Finding the biaxial strain in the (001) plane that gives ZrHfO4 (P-4m2) the wanted minimum direct gap

At which biaxial strain in the (001) plane does the minimum direct gap of ZrHfO4 (P-4m2) reach 4.44 eV, within 0.02 eV? We answered this with calculations using PBE in FLEUR. We took structures that had already been relaxed with PBEsol. The available runs are restricted to -2, -1, 0, +1 and +2 %, and intermediate settings were not computed.

Starting at 0 %, we obtain 4.38 eV.

Since the value is too low and one run cannot tell which way to go, we checked +2 % as well and found 3.96 eV.

That step went the wrong way, so we moved to -1 %, on the other side, which gives 4.45 eV.

The target, 4.44 eV, is thus reached within the tolerance after three runs, and the search ends.